Using VASP with HSE06, I went through 15 crystals that contain aluminium one at a time to find one with a minimum direct gap of 1.13 eV, within 0.20 eV. The geometries used here were relaxed with PBEsol first. For reference, the mean atomic mass of each candidate, known beforehand:

| candidate | structure | mean atomic mass (u) |
|---|---|---|
| YScAl2N4 | P2/m | 30 |
| AlGa2In2P5 | Imm2 | 55 |
| AlAgS2 | I-42d | 50 |
| AlIn3As2P2 | Pm | 73 |
| ScAl3O6 | R3 | 22 |
| AlAs | Pa-3 | 51 |
| Al2O3 | R-3c | 20 |
| Al3Ga2As3P2 | Imm2 | 51 |
| ScAl3O6 | P-3m1 | 22 |
| ScZnAlO4 | R3m | 29 |
| AlAgSeS | I2_12_12_1 | 61 |
| MgAl4CdO8 | F-43m | 27 |
| ScZn2Al3O8 | R-3m | 27 |
| Al2In4Sb3As3 | P3m1 | 92 |
| K2Al2Sb2O7 | P-3m1 | 38 |

Earlier results for crystals that contain aluminium show that those with a higher mean atomic mass mostly have a smaller minimum direct gap. That guides which candidate to try.

Starting with Al2In4Sb3As3, the calculated minimum direct gap is 0.29 eV. The result is below the target, so the next candidate should have a lower mean atomic mass. AlIn3As2P2 has 73 u and comes out at 1.25 eV. That matches the target of 1.13 eV, and the search is done after two runs.